The aim is to find the biaxial strain in the (001) plane at which Si3Sn (P-4m2) has a mean nearest-neighbour distance of 2.446 Å to within 0.001 Å. Each run is an r2SCAN calculation in VASP. The accessible settings are limited to -0.75, 0, +0.75 and +1.5 %.

The first run, at 0 %, gives 2.438 Å. Because stretching a crystal usually moves its atoms apart, a value that is too low points to +1.5 % as the next setting. That run gives 2.455 Å. The last two runs, joined by a straight line, point to about +0.71 %. At +0.75 %, the nearest setting available, the result is 2.446 Å. This meets the target within the tolerance, which ends the search.

All runs described above are listed below in the order they were made.

| strain (%) | mean nearest-neighbour distance (Å) |
|---|---|
| 0 | 2.438 |
| 1.5 | 2.455 |
| 0.75 | 2.446 |